The task is to pick from 11 crystals of four elements the one whose mean nearest-neighbour distance is 2.9115 Å, to within 0.0400 Å. Each candidate in turn is calculated with PBE+D3(BJ), using Quantum ESPRESSO.

The table gives the known mean atomic mass of each candidate.

```
candidate            mean atomic mass (u)
Cs2TeBr3Cl3 (Fmm2)                   82.2
Na4SrSe2F2 (P4/mmm)                  41.7
Cd4SiSnO8 (F-43m)                    51.7
Ga6In2Se5S3 (P3m1)                   71.2
AlB3PN3 (Pmm2)                       16.6
AlIn2As2P (I-4m2)                    72.9
SrCdAsI (Pmm2)                      100.5
Bi4S4ICl3 (Pm)                       99.8
Al2B2SbN3 (R3m)                      29.9
SrPbPI (Pmm2)                       113.2
KNaHgTe2 (P-4m2)                    103.6
```

Among crystals of four elements, those with a higher mean atomic mass mostly have a larger mean nearest-neighbour distance, according to earlier results. The search follows this.

1. Starting with Cd4SiSnO8, we obtain 1.9535 Å.
2. This lies below the target. We move to a higher mean atomic mass and pick SrPbPI (113.2 u). It gives 2.8774 Å.

The target was 2.9115 Å, and this crystal meets it. We stop after two runs.